Task: among 12 crystals that contain oxygen, find one with a mean nearest-neighbour distance of 2.05 Å (tolerance 0.02 Å). Method: SevenNet-0+D3(BJ), in SevenNet 0.13.0, one candidate per run.

Known in advance, the mean atomic mass of every candidate:

```
candidate	mean atomic mass (u)
MgSnO2 (Imma)	43.75
Zn2PbO4 (spinel)	57.42
Au2O3 (Fdd2)	88.39
Hg3PBrO4 (P2_13)	86.29
MgIn2O4 (spinel)	45.42
Zr2SiGeO8 (Imm2)	34.26
GaBP2O8 (P-4)	22.54
Ti2SiSnO8 (Cmm2)	30.88
Sn3PbO8 (Cmmm)	57.61
LiSn2BiO6 (P4/mmm)	54.93
NaHf2BiO6 (P4/mmm)	68.49
TiSiO4 (P2)	23.32
```

The choice is guided by earlier results for crystals that contain oxygen, in which those with a higher mean atomic mass mostly also have a larger mean nearest-neighbour distance. For Sn3PbO8, the first candidate, the mean nearest-neighbour distance is 2.09 Å. Too high. Next candidate, lower in mean atomic mass: LiSn2BiO6 (54.93 u), with 2.18 Å. The result for LiSn2BiO6 moved away from the target, against the rule of thumb. So mean atomic mass is not all that counts. The search continues. Since the last result is too high, the next candidate has a lower mean atomic mass: MgSnO2, at 43.75 u, giving 2.06 Å. The result matches the target 2.05 Å, so this is the crystal looked for. The search stops after three runs.